# Looking among crystals of space group P4mm that contain nitrogen for one with a given density

Out of 12 crystals of space group P4mm that contain nitrogen, which one has a density of 5.60 g/cm³ within 0.20 g/cm³? Candidates are calculated one at a time with MACE-MPA-0 in MACE 0.3.16 to answer this.

The mean atomic mass is already known for every candidate and is listed below.

```
candidate,mean atomic mass (u)
ScAlIn2N4,44.7
ZrHf3C2N2,84.8
ZrHf2MoN4,75.0
Zr2HfVN4,58.5
Ba2VPN4,51.6
ZrTi2TaN4,53.0
Y2ScAlN4,38.2
Ta4BrN,136.3
BaNbNO2,55.2
ZrRu2MoN2,69.6
TiMoCN,42.5
ScAlGa2N4,33.4
```

Among crystals of space group P4mm that contain nitrogen, earlier results indicate that a higher mean atomic mass usually goes with a higher density. That trend is used to guide the search.

First up is ZrTi2TaN4, with a result of 8.23 g/cm³.

Being too high, this calls for a candidate with a mean atomic mass that is lower. ScAlGa2N4, at 33.4 u, gives 5.53 g/cm³.

This crystal fits the requirement, so no further candidates need to be checked.